The question is which of 15 crystals that contain ruthenium has a maximum atomic spin moment of 2.06 μB, within 0.05 μB. The maximum atomic spin moment is calculated for one candidate at a time with r2SCAN in VASP 6.6.1. Before these calculations, the structures had been relaxed with a different method, PBEsol.

Here is the density of states near the Fermi level for each candidate, taken from earlier calculations:

```
candidate   structure  DOS within 0.2 eV of the Fermi level (states/eV per atom)
CoNiCuRu        F-43m                                                      0.512
HfRuPb2O6        I4mm                                                      0.272
NiIrRuGe         P4mm                                                      0.525
YRu3Sn2        P6/mmm                                                      0.822
Ti3Ru5          Im-3m                                                      0.715
CoRu2            Fmmm                                                      1.122
Co4Ni2Ru           Cm                                                      0.962
HfRuSn2O6       Fm-3m                                                      0.268
Sr2RuSnO6        C2/m                                                      0.430
Co3Ni3Ru2        P4mm                                                      0.847
Sr2NbRuO6        I4/m                                                      0.297
AlCoPtRu2        I4mm                                                      0.994
ZrRuPb2O6        I4/m                                                      0.272
AlRuBi2O6        C2/m                                                      0.187
CoNiPt4Ru2       R-3m                                                      1.100
```

To choose the next candidate, it helps that for crystals that contain ruthenium a higher density of states near the Fermi level has mostly gone with a larger maximum atomic spin moment in earlier results.

Starting with Sr2NbRuO6, the calculated maximum atomic spin moment is 0.82 μB. The value is below the target. A crystal with a higher density of states near the Fermi level is needed, so I took CoNiPt4Ru2 (density of states near the Fermi level of 1.100 states/eV per atom), and it gives 2.04 μB. With this result the crystal counts as a match for 2.06 μB, and no further candidates need to be checked.